At which shear strain between [100] and [001] does the mean nearest-neighbour distance of La2MnSb4 (P-4m2) come to 2.954 Å, within a tolerance of 0.002 Å? To answer this, a series of PET-OMat-S calculations was run in UPET. Calculations are available only at 0, +1.8, +3.6 and +5.4 %, so the answer can be given only in terms of these settings.

The first run, at +1.8 %, gives 2.987 Å.

The value lies above the target, but one run alone cannot show which way to go, and a second run at +5.4 % therefore follows. It gives 2.954 Å.

The target is met at +5.4 %, where the value comes to 2.954 Å, and two runs were needed in all.